Progress on finding the strain along [0001] under uniaxial stress that gives VCoNiSi3 (R3m) the wanted volume per atom

The question for this part of the work was at what strain along [0001] under uniaxial stress the volume per atom of VCoNiSi3 (R3m) comes to 13.11 Å³, within 0.01 Å³. We answered it with PBEsol calculations in the unnamed code. The calculations could only be carried out at 0, +1.2, +2.4 and +3.6 %, so the answer has to be read from these settings.

We began at 0 % and obtained 12.88 Å³. Since stretching a crystal usually gives it more volume, and the value found so far was too low, the search shifted to +2.4 %, where the result was 13.04 Å³. A linear estimate from the latest two points places the target at roughly +3.5 %, and the run at the nearest setting, +3.6 %, returned 13.11 Å³. That is close enough to the target of 13.11 Å³, and no further runs were needed.